Objective: identify which of 11 crystals that contain tantalum has a density of states near the Fermi level of 0.32 states/eV per atom, within 0.01 states/eV per atom. The density of states near the Fermi level is calculated with r2SCAN in the unnamed code, one candidate at a time.

Known mean nearest-neighbour distances of the candidates, from earlier calculations, are as follows.

| candidate | structure | mean nearest-neighbour distance (Å) |
|---|---|---|
| TiTaSi4 | Amm2 | 2.503 |
| TaNb2VC4 | I-4m2 | 2.182 |
| ZrTiTa2Si4 | Pmm2 | 2.600 |
| TaNbP2 | P4/mmm | 2.525 |
| HfTaVC3 | Imm2 | 2.187 |
| TaAl2Ni | I4/mmm | 2.665 |
| TiTaAlC | P-3m1 | 2.321 |
| TaNb2C3 | Immm | 2.228 |
| TaNbC2 | R-3m | 2.229 |
| TaAlNiCu | P4mm | 2.526 |
| TaIr2Mo5 | P-4m2 | 2.563 |

The choice of candidate follows a trend seen in earlier results for crystals that contain tantalum. There, a larger mean nearest-neighbour distance mostly comes with a higher density of states near the Fermi level.

Starting with TaAlNiCu, the calculated density of states near the Fermi level is 0.67 states/eV per atom. The result is above the target, so the next candidate has a smaller mean nearest-neighbour distance: TaNbC2, at 2.229 Å. It gives 0.33 states/eV per atom. This is the crystal sought, and the search ends.